Question: at which biaxial strain in its plane does the effective electron mass of MoS2 (single layer) reach 0.359 mₑ, within 0.005 mₑ? We answer it with calculations using LDA in GPAW. The available settings are 0, +1.5, +3 and +4.5 %. There are no runs at any other setting.

We start at 0 %. That gives 0.454 mₑ. We started at one end of the settings and landed too high. So the search continues on the only side left, with +3 %, giving 0.379 mₑ. Draw a straight line through the last two points: it hits the target near +3.8 %. We take +4.5 %, the closest setting, and get 0.362 mₑ. This lies within the tolerance of the target, and the search is done.

All runs so far, in the sequence in which they were made, are collected below.

```
strain (%)  electron mass (mₑ)
0                        0.454
3                        0.379
4.5                      0.362
```